This section determines the pressure at which AlRh (CsCl type) has a product of resistivity and mean free path of 17.02 ×10⁻¹⁶ Ω m², within 0.01 ×10⁻¹⁶ Ω m², using PBEsol in VASP. Only the following settings are available for the runs: 0, 2.5, 5 and 7.5 GPa.

With the first setting, 5 GPa, the value is 16.95 ×10⁻¹⁶ Ω m². The result falls short of the target. To find which way to move, a second run is made at 7.5 GPa, with 16.94 ×10⁻¹⁶ Ω m².

The last step went the wrong way, so the next run is at 2.5 GPa, on the other side. It gives 17.02 ×10⁻¹⁶ Ω m². This lies within the tolerance, and the search ends here.

The table below gives every run in the order of execution.

```
pressure (GPa)  resistivity × mean free path (×10⁻¹⁶ Ω m²)
5                                                    16.95
7.5                                                  16.94
2.5                                                  17.02
```